# Finding a crystal with a given electron affinity among films that contain selenium

The goal is an electron affinity of 4.133 eV, within 0.040 eV, among 12 films that contain selenium. Each candidate is calculated in turn, using PBE in VASP.

Earlier calculations give the band gap of each candidate, listed below.

| candidate | crystal structure | film | band gap (eV) |
|---|---|---|---|
| NaGaSe2(101) | I4/mcm | 4.9 Å | 1.954 |
| PbSe(110) | rock salt | 8.7 Å | 1.148 |
| ZnHgTeSe(11-20) | R3m | 4.4 Å | 1.722 |
| Cd3TeSeS(010) | Cm | 6.6 Å | 1.533 |
| Zn2Cd3TeSe4(010) | Cm | 4.3 Å | 2.030 |
| Sc2GeTe3Se(100) | Imm2 | 5.8 Å | 0.860 |
| ZnCdTeSe(11-20) | R3m | 10.9 Å | 1.301 |
| SnPb4Te4Se(11-20) | R3m | 6.9 Å | 0.544 |
| Zn3TeSe2(110) | – | 12 Å, Te at the surface | 1.344 |
| Pb5Se2S3(100) | Imm2 | 4.3 Å | 1.669 |
| SnSe2(001) | Fd-3m | 5.5 Å | 0.650 |
| Mg2Cd2TeSe3(11-20) | P3m1 | 4.4 Å | 2.492 |

For films that contain selenium, earlier results mostly pair a larger band gap with a smaller electron affinity. Candidates are picked with this in mind.

Starting from Mg2Cd2TeSe3(11-20), the calculated electron affinity is 3.524 eV.

With the result too low, we turn to ZnHgTeSe(11-20), which has a smaller band gap (1.722 eV). Result: 3.755 eV.

Too low. Moving to a smaller band gap, we try ZnCdTeSe(11-20) (1.301 eV) and get 4.139 eV.

This crystal is the one sought, so the search ends after three runs.